The aim is to find, among 13 crystals that contain sulfur, one with a mean nearest-neighbour distance of 2.59 Å within 0.01 Å. Candidates are calculated one at a time with PBEsol in VASP. The table below gives the known mean atomic mass of every candidate.

```
candidate          structure  mean atomic mass (u)
Pt2SeS                P4/mmm                 125.3
Li2VSeS                 Cmm2                  35.2
Ag2S                P4_32_12                  82.6
NbCu3SeS3                R3m                  57.3
Mg5CdSe4S2                Cm                  51.2
CuInS2                  P3m1                  60.6
BaZrS3      cubic perovskite                  64.9
Cd6TeSe3S2              P31m                  91.9
La4SeSO4                P2/m                  73.1
CdPbS2                    Cm                  95.9
Hg4Se3S                P-4m2                 133.9
In4CdP4S                 R3m                  72.8
AlAsS4                   I-4                  38.4
```

Among crystals that contain sulfur, a higher mean atomic mass has in earlier results mostly gone with a larger mean nearest-neighbour distance. The search makes use of this.

The first candidate is Li2VSeS, whose mean nearest-neighbour distance comes out as 2.41 Å. Since the result is too low, La4SeSO4 is chosen next for its higher mean atomic mass of 73.1 u. The result is 2.52 Å. From a straight line through the last two points, a mean atomic mass of about 97.2 u is expected to meet the target. CdPbS2 comes closest at 95.9 u and gives 2.76 Å. The last two results, joined by a straight line, point to a mean atomic mass near 79.7 u. The closest remaining candidate, Ag2S (82.6 u), gives 2.50 Å. A straight line through the last two results puts the target at a mean atomic mass of about 87.2 u. Of the candidates left, Cd6TeSe3S2 comes nearest (91.9 u), and it gives 2.59 Å. This crystal fulfils the requirement. No further candidates are examined.